### Thickness of a film with (101) faces as a handle on the minimum direct gap of Mg4SiGe (P4/mmm)

The goal is a minimum direct gap of 0.675 eV, within 0.010 eV, for Mg4SiGe (P4/mmm). The setting to adjust is the thickness of a film with (101) faces, and each run uses LDA in FLEUR. Runs can only be set up at the following settings: 3.6, 7.2, 10.9 and 14.5 Å.

A first calculation at 7.2 Å yields 0.649 eV. This is too low, and a single run does not show which way to go, so a second run is made at 14.5 Å. It gives 0.370 eV. Since the last step went the wrong way, we go to 3.6 Å instead and obtain 0.681 eV. This result lies within the tolerance, and the search ends here.